Setting the uniaxial stress of GaBP2 (R3m) through the strain along [0001] under uniaxial stress

The strain along [0001] under uniaxial stress is sought at which the uniaxial stress of GaBP2 (R3m) reaches -2.6 GPa, within 0.3 GPa. This is answered by calculations with PBEsol in VASP. Calculations can be carried out at -1, -0.5, +0.5 and +1 %, and at no other settings.

The first run is made at -0.5 %. It gives -1.3 GPa.

The present value is too high. The side to search is set by a known relation: more stretching needs more tensile stress. Accordingly -1 % is used. It yields -2.6 GPa. The target of -2.6 GPa is therefore reached within the tolerance. The search stops here.